For Rb2Te (P6_3/mmc), a change in volume per atom of -15.5 % is wanted, within 0.6 %. The pressure that gives it is found from LDA calculations in GPAW. Calculations can be carried out at 1.5, 3, 4.5 and 6 GPa, and at no other settings.

First, 6 GPa is tried. It gives -18.7 %.

Too low a value was returned by the first run. That run had been made at an extreme setting. For this reason the remaining candidates all lie on one side, and 3 GPa is taken next. The result is -11.8 %.

The last two runs are joined by a straight line. It meets the target at about 4.6 GPa. At 4.5 GPa, the nearest setting, -15.6 % is found.

The tolerance is met, so no further runs are needed.